**Target band gap of ZrO2 (I4_1/amd): scan over strain along [001] under uniaxial stress**

The question was at which strain along [001] under uniaxial stress the band gap of ZrO2 (I4_1/amd) would come to 3.752 eV, with a tolerance of 0.005 eV. Calculations with PBE in SIESTA were used to answer it. Runs were limited to -1, -0.5, 0, +0.5 and +1 %, and the answer was sought among these settings only.

At 0 %, the first calculation gave 3.804 eV.
Because the value was too high and one run could not tell the direction, the next run was placed at +1 %. It gave 3.850 eV.
A straight line through the last two runs reached the target at about −1.13 %. The nearest available setting was −1 %, which gave 3.752 eV.
The value fell within the tolerance around the target of 3.752 eV, which ended the search.